The following runs, performed with PET-OMAD-S in UPET 0.3.1, seek the share of Os replaced by Ru that brings the density of Al2Os (I4/mmm) to 7.22 g/cm³, with a tolerance of 0.20 g/cm³. Calculations are available only at the following settings: 0, 25, 50, 75 and 100 %.

The first run, at 100 %, gives 6.28 g/cm³. At the extreme setting used first, the value was too low. This leaves only the settings on one side to be tried. The run at 50 % gives 8.05 g/cm³. The straight line defined by the last two runs meets the target at approximately 73 %. The next run is therefore made at 75 %, the nearest available setting, giving 7.17 g/cm³. The deviation from the target is within the tolerance, and the search stops here.